Finding the thickness of a film with (11-20) faces that gives AlGaPN (P3m1) the wanted minimum direct gap

This search looks for the thickness of a film with (11-20) faces at which the minimum direct gap of AlGaPN (P3m1) equals 1.18 eV, with a tolerance of 0.02 eV. The calculations are done with LDA in SIESTA. The structures used here are those obtained by relaxation with r2SCAN. The accessible settings are limited to 3.5, 5.2, 7 and 8.7 Å.

Starting at 5.2 Å, the calculation returns 1.24 eV. A second point is needed, as the first is too high and says nothing about the trend. At 8.7 Å the value is 0.67 eV. The target is bracketed by the runs at 5.2 Å and 8.7 Å. The run at 7 Å, which lies between them, gives 1.18 eV. This is within the tolerance, and the search ends.